Which biaxial strain in the (001) plane gives Na2PtO2 (Immm) a density of 6.724 g/cm³, within 0.020 g/cm³? To find out, we calculate the density with PET-OMAD-S in UPET at several settings. Only the settings -2.4, -1.2, 0, +1.2 and +2.4 % are open to calculation, and no values in between can be tried.

The first run, at 0 %, gives 6.656 g/cm³. So far the value is too low. Physics gives a clear hint here: stretching a crystal usually lowers its density. Following that hint, we move to -2.4 % and obtain 6.843 g/cm³. A straight line through the last two runs reaches the target at about -0.9 %. The nearest setting available is -1.2 %, which gives 6.736 g/cm³. The search is finished, since this value is close enough to 6.724 g/cm³. It took three runs.